Worked exercise: using rev-vdW-DF2 in CP2K, determine the strain along [0001] under uniaxial stress for which the maximum zone-centre phonon frequency without LO shift of AuSn (NiAs type) equals 145 cm⁻¹ to within 1 cm⁻¹. It should be borne in mind that the computations are limited to -1, -0.5, 0, +0.5 and +1 %.

A first calculation at 0 % yields 153 cm⁻¹. Since the result is too high and its trend is not yet known, a second calculation is carried out at −0.5 %, giving 157 cm⁻¹. Drawing a straight line through the two most recent results, we expect the target near +1.00 %. We therefore run at +1 %, the closest setting to hand, and obtain 145 cm⁻¹. That result is close enough to the target of 145 cm⁻¹, and the search ends after three runs.